Selection of a crystal with a given volume per atom from crystals of space group R-3m

For 12 crystals of space group R-3m, the volume per atom is computed one by one with PBE using VASP 6.6.1, until a value of 28.76 Å³ within 0.60 Å³ is found. The mean atomic mass of each candidate is already known and is listed below.

\begin{tabular}{lr}
\hline
candidate & mean atomic mass (u) \\
\hline
Be2As & 31.0 \\
Ho4S & 138.4 \\
Zr4Cl & 80.1 \\
TiSn5 & 106.9 \\
In2TeBr4 & 96.7 \\
Nb2B & 65.5 \\
SnP2 & 60.2 \\
Sc2BP3 & 32.3 \\
Nb3As2 & 85.7 \\
BeSe5 & 67.3 \\
Si3C4 & 18.9 \\
Ca2B & 30.3 \\
\hline
\end{tabular}

For crystals of space group R-3m, a larger volume per atom has mostly been found together with a higher mean atomic mass in earlier results, and candidates are chosen on this basis.

1. Starting with Be2As, the result is 13.27 Å³.
2. As the value lies below the target, In2TeBr4 is selected, having a higher mean atomic mass of 96.7 u. It gives 38.96 Å³.
3. A straight line through the last two results puts the target at a mean atomic mass of about 70.6 u. Of the candidates left, BeSe5 comes nearest, at 67.3 u. It gives 21.22 Å³.
4. A straight line through the last two results puts the target at a mean atomic mass of about 79.8 u. Of the remaining candidates, Zr4Cl comes nearest (80.1 u) and gives 28.64 Å³.

The target, 28.76 Å³, is met by this crystal, which is therefore the one sought.